## Search for the biaxial strain in the (001) plane that gives La3YO6 (Cm) the wanted strain normal to the plane

Calculations with PET-OMat-S (UPET) were used to establish which biaxial strain in the (001) plane brings the strain normal to the plane of La3YO6 (Cm) to 0.790 %, with a tolerance of 0.100 %. At -2, -1, +1 and +2 %, and at no other setting, runs could be performed.

A value of -0.479 % is obtained in the first run, at +1 %.

So far the result is too low, and a crystal that is stretched in a plane usually gets thinner across it. The search therefore moves to -1 %, where the value is 0.491 %.

A straight line through the last two runs reaches the target at about -1.6 %. The nearest available setting is -2 %, which gives 1.004 %.

For the neighbouring settings -2 % and -1 %, the results lie on either side of 0.790 %, yet neither is close enough. The search therefore ends without a match. The nearest result, 1.004 %, belongs to -2 %, and a linear estimate puts the target at about -1.6 %.